Adjusting the share of In replaced by Ga to set the Debye temperature of In4SbAs2P (Pmm2)

The target is a Debye temperature of 227.6 K for In4SbAs2P (Pmm2), with a tolerance of 3.0 K. We vary the share of In replaced by Ga and calculate each setting with MACE-MPA-0 in MACE 0.3.16. The choice is limited to 25, 50, 75 and 100 %. Runs at other settings are not possible.

At 100 %, the first calculation gives 293.0 K. Because the first run already sat at the end of the range and came out too high, every remaining setting lies on one side of it. We therefore continued with 50 % and obtained 246.7 K. Following a straight line through the last two runs leads to roughly 29 %. The closest available setting, 25 %, yields 227.7 K. The result lies within the tolerance, which completes the search after three runs.